# Band gap of BiSb3Te2Se4 (single layer) as a function of biaxial strain in its plane: locating a target value

Using Quantum ESPRESSO 7.5 with PBE, a series of runs is made to locate the biaxial strain in its plane at which the band gap of BiSb3Te2Se4 (single layer) matches 0.77 eV to within 0.01 eV. Only the settings -1.6, -0.8, 0, +0.8 and +1.6 % are available for these runs.

At 0 %, the starting point, the result is 0.81 eV.

The value is too high. With only one point there is no indication of direction, so a second run follows at +1.6 %, giving 0.72 eV.

The last two points, joined by a straight line, meet the target at around +0.71 %. Taking the nearest available setting, +0.8 %, the result is 0.77 eV.

The target is reached to within tolerance, and the search ends.